We ask at which pressure the lattice parameter b of H4CSN2 (P2_1/c) reaches 6.595 Å, within 0.040 Å, and answer this with HSE06+D3 calculations in VASP. Runs are available at 0, 2, 4 and 8 GPa and at no other settings.

At 0 GPa, the starting point, the result is 7.036 Å.
The value so far is too high. Since pressure usually shortens the lattice parameters, the next run moved to 2 GPa, which gave 6.801 Å.
The linear estimate based on the last two runs is about 3.8 GPa. Running at 4 GPa, the nearest setting on offer, gives 6.587 Å.
This is within the tolerance of the target value, so the search ends here after three runs.